Here is how I searched 15 crystals of two elements for an elastic constant C12 of 25.61 GPa, to within 5.00 GPa. Each candidate was calculated separately with PBEsol in the unnamed code.

The table below lists the volume per atom of each candidate, which I took from earlier calculations.

```
candidate     structure  volume per atom (Å³)
CuPd3            I4/mmm                  13.8
Th2Cu            I4/mcm                  24.4
In2Pd      antifluorite                  21.4
Al3S2               R32                  24.0
LaMg2       cubic Laves                  27.3
IrMo7              Pm-3                  15.3
TiAg3          P6_3/mmc                  16.7
Th2Ag            I4/mcm                  26.8
TiPd7             Fm-3m                  14.5
CoPb2            I4/mcm                  20.1
YAu           CsCl type                  22.4
OsSi          CsCl type                  12.6
HfO2           I4_1/amd                  13.9
Al3Rh          P6_3/mmc                  15.1
CuO            wurtzite                  11.0
```

Earlier results for crystals of two elements show that those with a larger volume per atom mostly have a lower elastic constant C12, so I used that to guide my choice. I started with CuPd3, whose elastic constant C12 came out at 184.20 GPa. That was too high. I tried LaMg2 next, with a volume per atom of 27.3 Å³, which is larger, and found 25.81 GPa. So this one fits, and I did not need to look further.